### Matching a wanted density within crystals of space group P3m1 that contain tin

Which of 15 crystals of space group P3m1 that contain tin has a density of 7.43 g/cm³, within 0.20 g/cm³? We calculate the density one candidate at a time with PBE in GPAW. The mean atomic masses of the candidates, known in advance, are:

| candidate | mean atomic mass (u) |
|---|---|
| SiSn2C | 69 |
| Mg4SiSn3N8 | 37 |
| Au7Pd3Sn2Bi3 | 171 |
| Ge3Sn7Pb2 | 122 |
| SiSn | 73 |
| CaGaSnH | 57 |
| ZrHfSnO6 | 54 |
| VInSnC | 74 |
| VSnPbC | 97 |
| Si5SnC6 | 28 |
| CoCu2AuSn4 | 107 |
| SiGe4Sn3 | 84 |
| AuPdSnSb | 136 |
| Si2Ge2SnC | 55 |
| Nb2GeSn | 94 |

Among crystals of space group P3m1 that contain tin, a higher mean atomic mass has mostly gone with a higher density in earlier results, and the search uses this as a guide.

The first candidate is Si5SnC6, and its density comes out as 4.00 g/cm³. Since the value is below the target, we turn to SiGe4Sn3, with a higher mean atomic mass of 84 u. It returns 5.04 g/cm³. The result falls short of the target. We move to a higher mean atomic mass and take CoCu2AuSn4 (107 u), which yields 9.08 g/cm³. A linear estimate from the last two results gives a mean atomic mass of about 98 u. The closest remaining candidate is VSnPbC, at 97 u, which yields 7.64 g/cm³. The straight line through the last two results reaches the target at a mean atomic mass of about 96 u. Next is Nb2GeSn, whose mean atomic mass of 94 u is nearest, and the result is 7.53 g/cm³. This crystal falls within the tolerance and is therefore the match. The search took five runs.